## Which of the crystals that contain phosphorus meets a Debye temperature target

Of 8 crystals that contain phosphorus, which reaches a Debye temperature of 352.6 K (tolerance 7.0 K)? Each candidate is calculated in turn with SevenNet-0 in SevenNet. Candidates and their mean nearest-neighbour distance from prior calculations:

\begin{tabular}{lrr}
\hline
candidate & structure & mean nearest-neighbour distance (Å) \\
\hline
Al5Ga3SbP7 & Cm & 2.388 \\
In2SbP & R3m & 2.653 \\
FePI & Pmn2\_1 & 2.396 \\
LaYCo4P4 & C2/m & 2.389 \\
AlGa2P3 & P3m1 & 2.383 \\
CaLi2MgP2O8 & P-3 & 1.718 \\
Ta2V2Si4AsP3 & I4mm & 2.498 \\
In6As5P & Cm & 2.633 \\
\hline
\end{tabular}

Among crystals that contain phosphorus, those with a larger mean nearest-neighbour distance have mostly had a lower Debye temperature in earlier results. The choice follows this trend.

First run on In2SbP: 162.4 K. Being below the target, this result points to a crystal with a smaller mean nearest-neighbour distance. AlGa2P3, whose mean nearest-neighbour distance is 2.383 Å, gives 349.4 K. This crystal meets the target within tolerance, found after two runs. End of search.